### Screening crystals that contain hafnium for a prescribed band gap

We search 14 crystals that contain hafnium for a band gap of 2.785 eV, allowing a tolerance of 0.200 eV. Each candidate is treated individually with the unnamed plane-wave code at the LDA level. Previously calculated values of the mean nearest-neighbour distance are available for all candidates and are reported in the table that follows.

```
candidate               mean nearest-neighbour distance (Å)
SrHfAl2O6 (I-42m)                                    1.9568
HfWO4 (Cmmm)                                         2.0058
ThHfSi2O8 (I-4m2)                                    1.7278
HfN (rock salt)                                      2.2340
HfSeS (P3m1)                                         2.5516
Ba2HfTiO6 (P4/mmm)                                   2.1465
Sc3HfRu8 (R3m)                                       2.6827
ZrHf3O8 (Cmmm)                                       2.0675
SrCaHf4Sn2O12 (I4/mmm)                               2.1580
ZrHfAs3Se (P4mm)                                     2.7398
HfGeO4 (F-43m)                                       1.7562
Sr2HfSnO6 (I4/m)                                     2.1428
Ba3HfO5 (I4/mcm)                                     2.2566
HfTiO4 (F-43m)                                       1.8136
```

Earlier results for crystals that contain hafnium show that those with a larger mean nearest-neighbour distance mostly have a smaller band gap. This tendency guides the choice of candidates.

Calculation of the band gap of HfGeO4, the first candidate, gives 4.540 eV.

With the result too high, ZrHf3O8 is selected for its larger mean nearest-neighbour distance (2.0675 Å). Its calculated value is 3.766 eV.

A straight line through the last two results places the target at a mean nearest-neighbour distance of about 2.4621 Å. Among the remaining candidates, HfSeS (2.5516 Å) comes closest and gives 0.299 eV.

From a straight line through the last two results, a mean nearest-neighbour distance of about 2.2045 Å is expected to meet the target. The remaining candidate nearest to this is HfN, at 2.2340 Å, giving 0.000 eV.

For HfN, the value departed from the target against expectation, so the mean nearest-neighbour distance alone does not determine the outcome. The search proceeds nonetheless. With the result too low, Sr2HfSnO6 is selected for its smaller mean nearest-neighbour distance (2.1428 Å). Its calculated value is 4.429 eV.

The linear estimate based on the preceding two results gives a mean nearest-neighbour distance of roughly 2.1767 Å. We therefore calculate SrCaHf4Sn2O12 (2.1580 Å), the closest remaining candidate, and obtain 2.779 eV.

This identifies the crystal sought, and no further candidates need to be examined.